**Search among crystals of space group P4/mmm for a crystal with a prescribed maximum zone-centre phonon frequency without LO shift**

To find a crystal among 12 crystals of space group P4/mmm with a maximum zone-centre phonon frequency without LO shift of 264 cm⁻¹ (within 20 cm⁻¹), candidates were calculated one after another at the LDA level using GPAW 26.7.0. The mean atomic mass of each candidate, which was already known, is listed in the following table.

```json
[
  {"candidate": "ScInN2", "mean atomic mass (u)": 47},
  {"candidate": "ZrNbC2", "mean atomic mass (u)": 52},
  {"candidate": "Hg2Ir", "mean atomic mass (u)": 198},
  {"candidate": "Ca2TaAlO6", "mean atomic mass (u)": 38},
  {"candidate": "NbAlRh2", "mean atomic mass (u)": 81},
  {"candidate": "NbAlCo2", "mean atomic mass (u)": 59},
  {"candidate": "VGa", "mean atomic mass (u)": 60},
  {"candidate": "NbAlIr2", "mean atomic mass (u)": 126},
  {"candidate": "RbNaPb2F6", "mean atomic mass (u)": 64},
  {"candidate": "LiBi", "mean atomic mass (u)": 108},
  {"candidate": "YScN2", "mean atomic mass (u)": 40},
  {"candidate": "CuIr", "mean atomic mass (u)": 128}
]
```

Among crystals of space group P4/mmm, a higher mean atomic mass has mostly gone with a lower maximum zone-centre phonon frequency without LO shift in earlier results, and the choice of candidates is guided by this.

1. Calculated first, ZrNbC2 has a maximum zone-centre phonon frequency without LO shift of 636 cm⁻¹.
2. The value lies above the target, and the next candidate, NbAlIr2, has a higher mean atomic mass of 126 u. It yields 364 cm⁻¹.
3. Being too high, this led us to a candidate with a higher mean atomic mass, namely CuIr (128 u), for which the calculation gives 259 cm⁻¹.

This crystal is therefore the one that was looked for, and the search ends after three runs.